We have 8 crystals with the wurtzite structure. We want one with a band gap of 1.2 eV, give or take 0.1 eV. Each candidate is calculated separately with PW91 in FLEUR. The atoms were not relaxed in these runs. That step had been done before, with PBE. We do know the mean atomic mass of every candidate. The table lists it:

```
candidate	mean atomic mass (u)
GaP	50.35
BP	20.89
NbAs	83.91
CdSe	95.69
InAs	94.87
SnC	65.36
SiGe	50.36
InN	64.41
```

Among crystals with the wurtzite structure, earlier results link the two properties. A higher mean atomic mass mostly comes with a smaller band gap. That guides the next choice. We start with SnC. The result is 0.8 eV. Below target. We go to GaP, with its lower mean atomic mass of 50.35 u, and get 1.3 eV. This meets 1.2 eV within the tolerance. So the search has found its crystal.